# Tuning the volume per atom of Si4GeSnN8 (Pm) by biaxial strain in the (001) plane

Target: a volume per atom of 11.48 Å³ for Si4GeSnN8 (Pm), within 0.02 Å³. Setting: biaxial strain in the (001) plane. Method: GFN1-xTB in tblite. Calculations are available only at -3, -2, -1 and 0 %.

The search begins at 0 %, with a result of 11.78 Å³.

Because stretching a crystal usually gives it more volume, a result that is too high points to -2 %. That setting gives 11.48 Å³.

The tolerance is met, and the search ends here.